Using PET-OMat-S in UPET 0.3.1, I search for the share of Ga replaced by Al at which the mean nearest-neighbour distance of GaInN2 (P3m1) equals 1.9865 Å, within 0.0030 Å. The settings at which I am able to carry out runs are 0, 33.3, 66.7 and 100 %.

The first run, at 0 %, gives 2.0176 Å. At the extreme setting I started from, the result was too high. With just one direction left open, 66.7 % is next, and it gives 1.9759 Å. With the target caught between 0 % and 66.7 %, the next run is at 33.3 %, which gives 1.9863 Å. This result lies within the tolerance of the target value, so no further run is needed.